Among 16 crystals of space group P6_3 that contain oxygen, the aim is to find one with a formation energy of -1.870 eV/atom, within 0.020 eV/atom, by calculating the formation energy with PBE+U in VASP for one candidate after another.

Each candidate's mean atomic mass is known beforehand and appears in the table below.

| candidate | mean atomic mass (u) |
|---|---|
| Cr4GeO7 | 32.7 |
| MnFe3GeO7 | 33.9 |
| KVTeO4 | 40.2 |
| VI3O9 | 44.3 |
| CsNiGeO4 | 46.9 |
| Li8NiO5F | 14.2 |
| MnCo3SiO7 | 31.0 |
| Li8FeO5F | 14.0 |
| Ni4SiO7 | 31.2 |
| Mn3NiSiO7 | 30.3 |
| RbCrGeO4 | 39.2 |
| CsFeGeO4 | 46.5 |
| CsVSiO4 | 39.4 |
| Mn3FeSiO7 | 30.1 |
| Mn3CoGeO7 | 34.0 |
| MnFe3SiO7 | 30.2 |

For crystals of space group P6_3 that contain oxygen, earlier results indicate that the formation energy is mostly higher where the mean atomic mass is higher. The search uses this as a guide.

To begin with, VI3O9 is calculated and yields -1.151 eV/atom. That is too high, so a crystal with a lower mean atomic mass comes next: Mn3FeSiO7, whose mean atomic mass is 30.1 u. It gives -2.196 eV/atom. A straight line through the last two results puts the target at a mean atomic mass of about 34.5 u. Of those left, Mn3CoGeO7 comes nearest (34.0 u), and it gives -1.883 eV/atom. Since this is within the tolerance of the target value, this crystal is the one that was looked for, found after three runs.